Which pressure gives AlGa2AsP2 (P3m1) the wanted volume per atom

The task is to find the pressure at which AlGa2AsP2 (P3m1) has a volume per atom of 20.210 Å³, to within 0.080 Å³. The calculations use PET-OMat-S in UPET. The calculations can be set up for the following settings and no others: 0, 2, 4 and 6 GPa.

We start at 4 GPa and obtain 20.706 Å³. It is known that pressure lowers the volume per atom. The value so far is too high, so the next run uses 6 GPa, with a result of 20.264 Å³. This meets the target of 20.210 Å³ within the tolerance, and the search stops.